Finding the pressure at which Sr6TeCN2 (P4/mmm) reaches a chosen lattice parameter a

In this exercise we ask at which pressure the lattice parameter a of Sr6TeCN2 (P4/mmm) reaches 4.926 Å, within 0.010 Å. We answer the question with MACE-MPA-0 calculations in MACE 0.3.16. The calculations in this exercise can only be run at the following settings: 0, 2, 4 and 6 GPa.

A first run at 0 GPa gives a value of 5.083 Å. Our current result is too high, and we know that pressure usually shortens the lattice parameters. This tells us which side of the range to search, and the next run, with 4 GPa, gives 4.921 Å.

This lies within the tolerance of the target, so the search ends here. An interpolation between the runs places the exact value of 4.926 Å at about 3.88 GPa.